Target: a maximum gap near the Fermi level of 1.837 eV, within 0.100 eV. Candidates: 12 nitrogen-doped crystals. Each is calculated in turn with PBEsol, using GPAW 26.7.0. Earlier calculations give the change in volume per atom of each candidate:

```
candidate  crystal structure                                                             defect  change in volume (%)
Cd2SeS                   R3m                                          N-doped, cell of 28 atoms                  -3.4
SiGe5C6                 P31m                                          N-doped, cell of 36 atoms                   0.1
La2O3                 P6/mmm  N-doped, +2% biaxial strain in the (0001) plane, cell of 30 atoms                   0.4
Si6GeC5                   R3                                          N-doped, cell of 48 atoms                  -3.6
HfO2                P4_2/mnm                                          N-doped, cell of 24 atoms                   0.8
MgZn4O5                   Cm                                          N-doped, cell of 30 atoms                  -0.1
GeC                     P3m1                                          N-doped, cell of 30 atoms                  -0.1
Al2AsP                 P-4m2                                          N-doped, cell of 32 atoms                  -4.0
ScAlCu2O4              P-3m1                                          N-doped, cell of 32 atoms                   0.2
Ba2SiO4                 Pnma                                          N-doped, cell of 28 atoms                   0.6
LaP3O9                C222_1                                          N-doped, cell of 26 atoms                   1.2
SiO2                      P1                                          N-doped, cell of 24 atoms                   1.1
```

The choice uses a trend from earlier results for nitrogen-doped crystals: where the change in volume per atom is larger, the maximum gap near the Fermi level is mostly larger. N-doped Cd2SeS is calculated first and gives 0.515 eV. Too low, so next a crystal with a larger change in volume per atom: N-doped MgZn4O5, at -0.1 %. It gives 0.817 eV. The result is below the target. A larger change in volume per atom is needed, so N-doped LaP3O9 (1.2 %) comes next and gives 3.993 eV. A straight line through the last two results puts the target at a change in volume per atom of about 0.3 %. Of those left, N-doped ScAlCu2O4 (0.2 %) is nearest and gives 1.788 eV. With this result the target 1.837 eV is met, and this crystal is the answer.